The question is which biaxial strain in the (0001) plane brings the density of LaLuSO2 (P3m1) to 5.866 g/cm³, within 0.008 g/cm³. It is answered by SevenNet-l3i5 calculations carried out with SevenNet. Runs are available at -1.5, -0.75, 0, +0.75 and +1.5 % and at no intermediate or further settings.

A first run at 0 % results in 5.823 g/cm³.

Because stretching a crystal usually lowers its density, a value that is too low indicates which side to search. The next setting was -0.75 %, and the result was 5.865 g/cm³.

This is within the tolerance, so the search ends after two runs.